### Screening crystals of three elements for a target formation energy

The question was which of these 14 crystals of three elements has a formation energy of -1.01 eV/atom, give or take 0.05 eV/atom. I ran the candidates one by one with r2SCAN+SOC in the unnamed code. Here is the volume per atom of each candidate from earlier calculations.

| candidate | structure | volume per atom (Å³) |
|---|---|---|
| Zr2Nb4C3 | P-3m1 | 14.997 |
| Ti3TaC4 | Pm-3m | 10.395 |
| RhIrMo6 | P-4m2 | 15.271 |
| IrGeP | Pmn2_1 | 15.915 |
| Si2Ge5Sn | P3m1 | 23.459 |
| HgZnTe2 | P6_3mc | 31.742 |
| ZrTiC2 | P-3m1 | 11.622 |
| AlBN2 | R3m | 8.198 |
| MgSiN2 | I-42d | 10.561 |
| Ga3InN4 | P3m1 | 12.380 |
| Ge2Pb3C | P3m1 | 27.311 |
| TiAu7Pt | Imm2 | 17.011 |
| Ta5Nb3N8 | Amm2 | 10.612 |
| Th2AlH4 | I4/mcm | 13.527 |

The choice follows a trend seen for crystals of three elements: where the volume per atom is larger, the formation energy is mostly higher too.

First up was AlBN2. The result was -1.08 eV/atom.

The result was below the target. So I went to a larger volume per atom and chose Ti3TaC4 (10.395 Å³). That gave -1.03 eV/atom.

That matches -1.01 eV/atom within the tolerance. This is the one. It took two runs.